Which of the crystals that contain zinc came closest to the wanted band gap

Which of 11 crystals that contain zinc had a band gap of 3.00 eV, within 0.09 eV? To find out, we calculated the band gap of one candidate at a time, using mBJ in VASP. We did not relax the structures in this step. They had already been relaxed with PBEsol.

The mean atomic mass of each candidate was known beforehand and is listed below.

| candidate | mean atomic mass (u) |
|---|---|
| ScZn3InO6 (R3m) | 41 |
| MgZnFeH6 (F-43m) | 17 |
| TiZnO3 (R-3c) | 32 |
| Zn3TeN4 (Pmn2_1) | 47 |
| Zn2Cd3Hg5Te10 (P1) | 137 |
| ZnGeAs2 (I-42d) | 72 |
| MgZnTl2H6 (Fm-3m) | 50 |
| MgZn2CdSn2O8 (C2/m) | 45 |
| ZnSnSe2 (Pm) | 86 |
| Zn3GaInO6 (R3m) | 43 |
| Mg3ZnSi2O8 (R-3m) | 23 |

We used a trend seen in earlier results for crystals that contain zinc: those with a higher mean atomic mass mostly had a smaller band gap. This guided which candidate we picked.

We started with MgZnTl2H6. Its band gap was 1.91 eV. The result was below the target. We therefore picked MgZnFeH6, with a lower mean atomic mass of 17 u, and got 3.14 eV. A straight line through the last two results gave about 21 u for the mean atomic mass we needed. The closest candidate still available was Mg3ZnSi2O8, at 23 u, and it gave 5.57 eV. Here the rule of thumb failed: the result for Mg3ZnSi2O8 was further from the target than before. Other things besides the mean atomic mass played a part, so we went on. We were above the target. Following the rule of thumb, we tried Zn3TeN4, whose mean atomic mass of 47 u is higher. The result was 1.67 eV. Using a linear estimate from the last two results, we expected the target at a mean atomic mass of about 39 u. Among the remaining candidates, ScZn3InO6 was nearest, at 41 u. It gave 3.01 eV. Since this matched the target of 3.00 eV closely enough, we had found the crystal we wanted.